Setting the band gap of MgZn2S3 (P3m1) by means of the biaxial strain in the (0001) plane

At what biaxial strain in the (0001) plane does the band gap of MgZn2S3 (P3m1) come to 4.05 eV, within 0.01 eV? Calculations with mBJ in VASP provide the answer. Before these calculations, I relaxed the crystal structures with LDA. I could run the calculations only at the following settings: 0, +1, +2 and +3 %.

A first run at 0 % resulted in 4.08 eV. At the extreme setting used first, the result came out too high. This left settings on one side only, and the following run, at +2 %, gave 3.94 eV. The results at 0 % and +2 % enclose the target. A run at +1 %, between them, gave 4.05 eV. The result meets the target of 4.05 eV within the tolerance, which ended the search after three runs.